Task for LiO (P6_3/mmc): tune the biaxial strain in the (0001) plane until the strain normal to the plane hits -0.084 %, within 0.006 %. All runs use PET-OMat-S in UPET. The only settings we can calculate are -1.5, -0.75, +0.75 and +1.5 %.

We begin with -0.75 %, which yields 0.018 %. We know that a crystal that is stretched in a plane usually gets thinner across it. With the value too high, the next setting is +1.5 %, and it returns -0.086 %. The value is close enough to -0.084 %, so the search closes after two runs.